Finding the biaxial strain in the (001) plane that gives ZnAl2O4 (spinel) a target in-plane stress

This workflow looks for the biaxial strain in the (001) plane that brings the in-plane stress of ZnAl2O4 (spinel) to 2.8 GPa, with a tolerance of 0.6 GPa. The calculations use SevenNet-0 in SevenNet. The set of settings for which runs can be carried out is fixed to -2.4, -1.2, +1.2 and +2.4 %.

The search starts at −1.2 %, where the result is −3.0 GPa. A result that is too low can be corrected with a known relation, namely that more stretching needs more tensile stress. Following it, the search continues at +2.4 %, which gives 5.3 GPa. A linear estimate from the last two results places the target near +1.3 %. The next run is therefore at +1.2 %, the closest setting available, and it gives 2.8 GPa. That is close enough to the target of 2.8 GPa, and the search stops after three runs.